For PbO (P4/nmm), we look for the biaxial strain in the (110) plane that brings the mean nearest-neighbour distance to 2.3795 Å, within 0.0010 Å. Each setting is calculated with rVV10, using the unnamed plane-wave code. The calculations are limited to -1.5, 0, +1.5 and +3 %, and no other settings are possible.

At 0 % the result is 2.3641 Å. So far the result is too low. From physics we know that stretching a crystal usually moves its atoms apart. Following that, the next run is at +1.5 %, which gives 2.3715 Å. Drawing a straight line through the last two points puts the target near +3.1 %. We run at +3 %, the closest setting, and get 2.3792 Å. That is close enough to the target 2.3795 Å, and the search ends after three runs.